## Identification of a crystal with a target band gap among crystals that contain scandium

Calculations with LDA in Quantum ESPRESSO are used to search 11 crystals that contain scandium for one with a band gap of 1.46 eV, within 0.09 eV. Only one candidate is calculated at a time. The following values of the mean nearest-neighbour distance are available from earlier calculations.

| candidate | structure | mean nearest-neighbour distance (Å) |
|---|---|---|
| ScAlN2 | Cm | 1.98 |
| YSc5N6 | P-3m1 | 2.24 |
| ScGaN2 | P3m1 | 1.96 |
| ScInN2 | Cm | 2.09 |
| Sc2AgRh | P4/mmm | 2.81 |
| Sc2AlInN4 | Pmm2 | 2.15 |
| Sc3AlPb | Pm-3m | 2.70 |
| ScGaInN3 | P3m1 | 2.19 |
| ScGaN2 | Cm | 1.97 |
| Sc2AlGa2InN6 | C2 | 2.09 |
| Sc3InN4 | P4/mmm | 2.20 |

Among crystals that contain scandium, a larger mean nearest-neighbour distance has mostly been found to go with a smaller band gap. The choice of candidates is guided accordingly. The first candidate is Sc3InN4, and its band gap is found to be 0.16 eV. Since the result falls short of the target, the next candidate should have a smaller mean nearest-neighbour distance. ScGaN2 (P3m1) is chosen (1.96 Å), and 2.36 eV is obtained. As the result is too high, ScGaInN3 is taken next, its mean nearest-neighbour distance of 2.19 Å being larger. The calculation gives 1.54 eV. The search is concluded here, as this crystal gives the required value.